The task is to find the biaxial strain in the (001) plane that brings the density of AgAu2Pt3 (C2) to 18.24 g/cm³. A deviation of up to 0.02 g/cm³ is accepted. We use r2SCAN in the unnamed plane-wave code. We can compute results at -0.8, 0, +0.8 and +1.6 %, and at no other setting.

We start at +0.8 %. The result is 18.36 g/cm³. A value that is too high calls for a change of setting. Since stretching a crystal usually lowers its density, the change went toward +1.6 %. This gave 18.23 g/cm³. This is close enough to the target of 18.24 g/cm³. The search stops here.